Electron affinity of films with (010) faces: selection of a candidate

Which of 9 films with (010) faces has an electron affinity of 3.835 eV, within 0.090 eV? Candidates are calculated one at a time with HSE06@PBE in GPAW 26.7.0. All structures used here had previously been relaxed with PBE.

The following table gives the band gap of every candidate. These values come from earlier calculations.

```
candidate     crystal structure             film  band gap (eV)
LaSeBr(010)                Pnma            9.0 Å          3.380
NaNO2(010)                 Imm2           13.7 Å          3.873
LiSbSe2(010)                 Cm            8.6 Å          0.821
CaF2(010)                  Pnma            7.3 Å          8.652
BaI2(010)                  Pnma           10.9 Å          5.083
HfSnO4(010)                Cmmm           13.8 Å          3.506
YInB2N4(010)                 Cm            7.2 Å          2.186
BaS2(010)                  C2/c            9.6 Å          2.739
Si3Ge(010)                 Imm2  6.4 Å, H-capped          1.548
```

Earlier results for films with (010) faces show that those with a larger band gap mostly have a smaller electron affinity. This was used to guide the choice.

Starting with YInB2N4(010), the calculated electron affinity is 2.852 eV.

The value is under the target. Next is LiSbSe2(010), whose band gap is smaller, at 0.821 eV. The result is 4.404 eV.

A straight line through the last two results puts the target at a band gap of about 1.321 eV. Of the crystals left, Si3Ge(010) comes nearest, at 1.548 eV, and gives 3.485 eV.

Based on the results and the rule used to guide the search, the crystal sought should have a band gap between 0.821 eV and 1.548 eV. None of the remaining candidates falls within these limits, so the search was stopped. The nearest value came from Si3Ge(010) (3.485 eV).